Calculations with PET-MAD-S 1.6 in UPET were used to find the biaxial strain in the (110) plane at which the density of MgZnO2 (P4/mmm) came to 5.306 g/cm³, to within 0.007 g/cm³. Runs were available for 0, +0.8, +1.6 and +2.4 %, and only for these.

At +1.6 %, the starting point, the result was 5.207 g/cm³. The value so far was too low. Because stretching a crystal usually lowers its density, the next run used 0 %, which gave 5.305 g/cm³. The search ended here, since the result was within the tolerance.